Finding the biaxial strain in the (001) plane at which GaInAs2 (P-4m2) reaches a given density

To find the biaxial strain in the (001) plane that gives GaInAs2 (P-4m2) a density of 5.467 g/cm³ within 0.006 g/cm³, I ran r2SCAN calculations in VASP 6.6.1. Runs are possible only at -1, -0.5, 0, +0.5 and +1 %.

The first run, at 0 %, gives 5.436 g/cm³.

The value so far is too low. Since stretching a crystal usually lowers its density, the next run was −0.5 %, which gave 5.466 g/cm³. That meets the target: at −0.5 % the value is 5.466 g/cm³, after two runs.